Finding the biaxial strain in the (0001) plane that gives K5AuAsP (P6_3mc) a chosen density

LDA calculations in GPAW are used to find the biaxial strain in the (0001) plane at which the density of K5AuAsP (P6_3mc) equals 3.308 g/cm³ to within 0.010 g/cm³. Runs are available at -1.2, 0, +1.2 and +2.4 % and at no other settings.

The first run, at 0 %, gives 3.380 g/cm³. The value obtained so far is too high. Since stretching a crystal usually lowers its density, the next run uses +1.2 %, which gives 3.311 g/cm³. With this result inside the tolerance, we stop after two runs.